This search goes through 12 films with (110) faces that contain selenium to find one with an electron affinity of 3.4 eV within 0.1 eV. Candidates are calculated one by one using r2SCAN in VASP 6.6.1. The crystal structures had been relaxed with PBEsol before these calculations.

From earlier calculations we already know the band gap of every candidate. The values are collected here:

```
candidate	crystal structure	film	band gap (eV)
Sn7Se5S2(110)	C2/m	8.1 Å	0.837
Ti3Sn3Se2S10(110)	–	8 Å, Se at the surface	0.800
Sn4Pb2Te3Se3(110)	P2/m	7.6 Å	0.683
Cd2As2SeO6(110)	–	11 Å, Se at the surface	2.090
ScCuSe2(110)	I-42d	8.0 Å	1.024
ZnSe(110)	zinc blende	12.0 Å	2.313
CdSe(110)	zinc blende	12.9 Å	1.607
LiAsSe2(110)	C2/m	16.2 Å	0.313
HgSe(110)	–	9 Å, Se at the surface	0.803
ZrSiSeO3(110)	–	9 Å, Se at the surface	1.581
MgCdSe2(110)	I-42d	4.2 Å	2.908
BeSe(110)	zinc blende	10.9 Å	2.840
```

Earlier results for films with (110) faces that contain selenium show that those with a larger band gap mostly have a smaller electron affinity. We use this to guide the choice. First we calculate Sn4Pb2Te3Se3(110) and get 4.3 eV. Since the result is too high, the next candidate should have a larger band gap. We take CdSe(110) (1.607 eV) and get 4.4 eV. The result for CdSe(110) breaks the rule of thumb, a reminder that the band gap is not the only factor. The search continues. We are above the target. The next crystal, MgCdSe2(110), has a larger band gap (2.908 eV) and gives 3.4 eV. With this result, the crystal we were after has been found.